Finding the biaxial strain in the (0001) plane at which ZnSiN2 (R3m) reaches a target band gap

At which biaxial strain in the (0001) plane does the band gap of ZnSiN2 (R3m) reach 0.956 eV, within 0.007 eV? I answer this with rSCAN calculations in GPAW 26.7.0. The crystal structures were relaxed beforehand with PBE. I can run calculations only at the following settings: 0, +0.5, +1 and +1.5 %.

Starting at 0 %, I get 1.003 eV. My first run used the setting at one end of the range, and its result came out too high. That leaves only settings on one side, so I ran +1 % next, which gives 0.906 eV. A linear estimate from the two latest runs gives about +0.48 %. The closest setting I can use is +0.5 %. It gives 0.956 eV. The value is close enough to 0.956 eV, so I end the search after three runs.